In this search, the setting that changes is the strain along [010] under uniaxial stress, and the goal is a transverse strain of -0.197 % for Rb2NiTe2 (Immm), within 0.040 %. All runs use AM05 in SIESTA. Only the following settings can be computed: -2, -1, +1 and +2 %.

At +2 %, the starting point, the result is -0.413 %. It is known that a crystal that is stretched in one direction usually shrinks across it. Because the result obtained so far is too low, the next run uses -1 %, and it yields 0.219 %. A straight line through the last two runs reaches the target at about +1.0 %. The nearest available setting is +1 %, which gives -0.192 %. This result is within the tolerance, which brings the search to an end.